Setting the minimum direct gap of BP (zinc blende) through the choice of biaxial strain in the (111) plane

Calculations with r2SCAN in VASP 6.6.1 determine at which biaxial strain in the (111) plane the minimum direct gap of BP (zinc blende) reaches 3.652 eV within 0.030 eV. Calculations are available only at -3.6, -2.4, -1.2 and 0 %.

We start at -1.2 %, which gives 3.458 eV. The value is too low. Since a single run gives no direction, a second run follows at -2.4 %, giving 3.237 eV. A straight line through the last two runs reaches the target at about -0.1 %. The nearest available setting, 0 %, gives 3.646 eV. The result matches the target of 3.652 eV within tolerance, and no further runs are needed.